## Picking one of the crystals that contain titanium by its mean nearest-neighbour distance

The question: which of 12 crystals that contain titanium has a mean nearest-neighbour distance of 2.57 Å, within 0.03 Å? The mean nearest-neighbour distance is calculated with PBE in VASP 6.6.1, one candidate at a time.

For each candidate, the mean atomic mass is already known:

```
candidate   structure  mean atomic mass (u)
Sc2TiFeO6        Amm2                    29
ZrHf3Ti2N6         Pm                    67
CaTiAl2O6         R32                    24
Ti3Be            Immm                    38
TiTaB2           R-3m                    63
Sr3Ti2SnO9      P-3m1                    41
ZrHfTiSiO8       Pmm2                    39
Ti2NiS4          C2/m                    40
BaSr2Ti3O9     P4/mmm                    40
TiNiMo2Ge8         Pm                    73
TiPdGe          P-62m                    76
TiAlCoPt         Pmmm                    82
```

Among crystals that contain titanium, a higher mean atomic mass mostly goes with a larger mean nearest-neighbour distance. Earlier results show this. It guides which candidate to try next. The search begins with Ti3Be, which gives 2.53 Å. The result is too low. Sr3Ti2SnO9 has a higher mean atomic mass, namely 41 u. It comes out at 2.14 Å. Sr3Ti2SnO9 did not behave as the rule of thumb predicts. Its result is further from the target. The mean atomic mass is only part of the picture. We are below the target. We pick a crystal with a higher mean atomic mass. That is TiNiMo2Ge8, with 73 u, and it gives 2.57 Å. This is the crystal we wanted. No further candidates are needed.